The goal is a longitudinal speed of sound of 4.210 km/s, within 0.200 km/s, among 12 crystals of space group Pmm2. The candidates are calculated one by one with PET-MAD-S 1.6 in UPET. From previous calculations we already know the mean nearest-neighbour distance of each candidate. These values are listed here.

```json
[
  {"candidate": "TlCdAg2", "mean nearest-neighbour distance (Å)": 2.971},
  {"candidate": "AlCuAg2", "mean nearest-neighbour distance (Å)": 2.705},
  {"candidate": "Al4SbAsP2", "mean nearest-neighbour distance (Å)": 2.441},
  {"candidate": "GaIn5BiP5", "mean nearest-neighbour distance (Å)": 2.548},
  {"candidate": "Sr2Li2AsP", "mean nearest-neighbour distance (Å)": 2.747},
  {"candidate": "In2CuAg", "mean nearest-neighbour distance (Å)": 2.817},
  {"candidate": "GaCu6Sn", "mean nearest-neighbour distance (Å)": 2.578},
  {"candidate": "GeSnPb2", "mean nearest-neighbour distance (Å)": 2.782},
  {"candidate": "Ta3Nb3Al2", "mean nearest-neighbour distance (Å)": 2.639},
  {"candidate": "AlGaSbN", "mean nearest-neighbour distance (Å)": 2.132},
  {"candidate": "NbVN2", "mean nearest-neighbour distance (Å)": 2.137},
  {"candidate": "TaNb3N4", "mean nearest-neighbour distance (Å)": 2.221}
]
```

Among crystals of space group Pmm2, a larger mean nearest-neighbour distance has mostly gone together with a lower longitudinal speed of sound in earlier results. We use this to choose the next candidate.

A first calculation for In2CuAg gives a longitudinal speed of sound of 3.263 km/s. Below target. A candidate with a smaller mean nearest-neighbour distance is taken: Ta3Nb3Al2, mean nearest-neighbour distance = 2.639 Å, giving 4.689 km/s. Drawing a straight line through the two latest results suggests a mean nearest-neighbour distance of roughly 2.699 Å. The closest remaining crystal is AlCuAg2, at 2.705 Å, which yields 4.319 km/s. That does it: AlCuAg2 comes out at 4.319 km/s, within the tolerance of the target, after three runs altogether.